# Electron affinity across single layers: a screening study

This search covers 12 single layers, and the aim is an electron affinity of 5.061 eV within 0.090 eV. Candidates are calculated one by one with PBE in CP2K 2026.2.

Listed below is the band gap of every candidate, as obtained in earlier calculations.

```
candidate     band gap (eV)
ZrHf2TeSe5             0.19
TaRhS4                 0.50
Zr2Hf2Se5S3            0.68
GaTeCl                 2.26
YCl3                   5.03
BiSb3Te2Se4            0.80
ZrCl2                  1.06
GeC                    2.09
Zr3Cl2F4               1.32
Cu2WS4                 1.65
Sc2ZnSe4               1.15
Sr3CaCd4Br16           3.19
```

Earlier results for single layers show that those with a larger band gap mostly have a smaller electron affinity, and this guides the choice.

For Zr3Cl2F4, the first candidate, the electron affinity comes out as 3.151 eV. The value lies below the target, so the search turns to a smaller band gap and takes ZrHf2TeSe5, at 0.19 eV. This gives 5.040 eV. Its value matches the target of 5.061 eV within the tolerance, so the search ends here.